**Searching crystals of four elements for a chosen band gap**

A band gap of 4.310 eV, within 0.100 eV, is wanted from one of 16 crystals of four elements. Calculations with GLLB-SC in GPAW test the candidates one after another. PBE was used for the relaxation that preceded these calculations.

The mean atomic mass is already known for each candidate.

| candidate | mean atomic mass (u) |
|---|---|
| K2AlAgCl6 (Fm-3m) | 42.57 |
| Tl2CdGeTe4 (I-42m) | 138.03 |
| CaTi2PbO6 (P4/mmm) | 43.90 |
| Cd2SeSO8 (Amm2) | 38.65 |
| Hf2Si3GeN8 (Pm) | 44.71 |
| HfGePb2N4 (Cm) | 90.19 |
| BaZrAg2Te4 (Cmm2) | 119.34 |
| Li16Sb2N8O (R-3) | 17.87 |
| SrTi2PbO6 (P4/mmm) | 48.65 |
| Cs2TlBiBr6 (Fm-3m) | 115.86 |
| GaIn2AsP2 (Imm2) | 72.71 |
| Pb6Te3Se2S (C2) | 151.33 |
| Y3Al2BN6 (P3m1) | 34.63 |
| ZnCd2PbSe4 (P3m1) | 101.66 |
| LiIn2CuSe4 (I-4) | 77.00 |
| Zn2Hg2SeS3 (Pm) | 88.39 |

A guide for crystals of four elements: when the mean atomic mass is higher, the band gap is mostly smaller. Earlier results show this. First comes Cs2TlBiBr6, with a result of 3.044 eV. The value is too low. Next comes LiIn2CuSe4, whose mean atomic mass is lower, at 77.00 u. It gives 1.430 eV. LiIn2CuSe4 breaks the rule, since its result moved away from the target. The mean atomic mass alone does not decide. We continue. Since the value is too low, the next candidate has a lower mean atomic mass. That is Li16Sb2N8O, with 17.87 u. Its result is 4.339 eV. So this crystal is the one. The search took three runs.